Searching films that contain germanium for a chosen ionisation energy

We have 14 films that contain germanium and want one whose ionisation energy is 9.081 eV, plus or minus 0.200 eV. One candidate at a time, we calculate it with HSE03 in VASP 6.6.1. Just so it's clear, the relaxation of the structures was done earlier, with PBE.

Earlier calculations give us the band gap for each candidate. They are collected here:

\begin{tabular}{lrrr}
\hline
candidate & crystal structure & film & band gap (eV) \\
\hline
Ge2TeS(010) & Cm & 4.0 Å & 1.480 \\
SiGe(100) & Pmma & 9.9 Å, H-capped & 1.582 \\
SiGe5(010) & Imm2 & 18.2 Å, H-capped & 0.970 \\
GeSnS2(010) & Cm & 7.9 Å & 1.425 \\
ZnGeP2(110) & I-42d & 5.8 Å & 0.737 \\
GeO2(001) & P4\_12\_12 & 11.0 Å & 3.437 \\
SiGe2(100) & I-4m2 & 8.0 Å, H-capped & 1.723 \\
SiGeO4(001) & P2/c & 4.7 Å & 5.173 \\
SiGeN2O(010) & Cm & 9.0 Å & 2.823 \\
GePbSe2(110) & P4/mmm & 14.9 Å & 0.766 \\
Sc2GeTe4(100) & I-4m2 & 5.9 Å & 1.259 \\
Sc2GeTe2Se2(100) & Imm2 & 8.6 Å & 0.937 \\
TiGeO4(010) & Cmmm & 16.3 Å & 2.340 \\
Sc2GeTe3Se(010) & Imm2 & 8.8 Å & 1.028 \\
\hline
\end{tabular}

We can lean on what is known for films that contain germanium. There, those with a larger band gap have mostly shown a higher ionisation energy, and this guides the choice.

First we calculate SiGe2(100). The result is 4.852 eV. The value is below the target, so we move to SiGeO4(001), with its larger band gap of 5.173 eV. It gives 9.039 eV. That's close enough to 9.081 eV: SiGeO4(001) comes out at 9.039 eV, and we needed two runs.